The target is a mean nearest-neighbour distance of 2.04 Å for Cs3ScV2O8 (P-3m1), within 0.01 Å, and the setting to find is the share of Cs replaced by K. The runs used CHGNet 0.3.0 in the chgnet package. The available settings for runs are 0, 33.3, 66.7 and 100 %, and no others.

The first run, at 66.7 %, gives 2.01 Å.

The value lies below the target. To learn which way to go, a second run was made at 33.3 %, giving 2.04 Å. That is close enough to 2.04 Å, so no further runs are needed.